**Search over share of Pt replaced by Pd for a target volume per atom in PtAs2 (Pa-3)**

For PtAs2 (Pa-3), the share of Pt replaced by Pd was sought at which the volume per atom equalled 18.08 Å³ to within 0.01 Å³. All runs used r2SCAN in GPAW. The calculations could be set up at 0, 25, 50, 75 and 100 % and at no other settings.

Run one was done at 75 % and gave 18.21 Å³.

Too high. A further run at 100 % was made to establish the direction and returned 18.25 Å³.

That step was in the wrong direction. A run at 25 % on the opposite side followed and returned 18.12 Å³.

A linear estimate from the last two results put the target at about 2 %. The run was made at 0 %, the closest setting, and gave 18.08 Å³.

This was within the tolerance, and the search ended after four runs.